For Fe2Co3Cu3 (P-4m2), the strain along [110] under uniaxial stress giving a uniaxial stress of -4.2 GPa within 0.4 GPa is located with PET-OMat-S calculations in UPET. Calculations are available only at -2, -1, +1 and +2 %.

The first run, at -1 %, gives -2.0 GPa. The value so far is too high. Since more stretching needs more tensile stress, the next setting is -2 %, which gives -4.3 GPa. The result matches the target of -4.2 GPa within tolerance, and no further runs are needed.